### Crystals of 5 elements: looking for a given formation energy

Our goal is a formation energy of -3.235 eV/atom, within 0.100 eV/atom, among 9 crystals of 5 elements. We run PBEsol in the unnamed plane-wave code on one candidate at a time. Here are the volumes per atom of the candidates, all from earlier calculations.

```
candidate       structure  volume per atom (Å³)
BaSrCu2S2F2          P4mm                  17.2
Sr4ZrHfTi2O12        Pmm2                  13.1
Na2LiLu3Rh3Sb3       Imm2                  18.0
BaSrZrTiO6         P4/nmm                  13.2
KLaTaBiO6            P4mm                  15.6
AlGa2InSb3As           Cm                  28.5
AlAgSiTe3Se            P1                  28.2
BaSrHfSnO6           Pmmm                  13.9
Zn2AlAgSe3S            Cm                  22.3
```

Earlier results for crystals of 5 elements show that those with a larger volume per atom mostly have a higher formation energy. We use this to guide the choice.

For BaSrCu2S2F2, the first crystal we try, the result is -2.113 eV/atom.

Too high. We pick Sr4ZrHfTi2O12, whose volume per atom is smaller at 13.1 Å³, and obtain -3.290 eV/atom.

This crystal meets the target of -3.235 eV/atom within the tolerance, so we stop after two runs.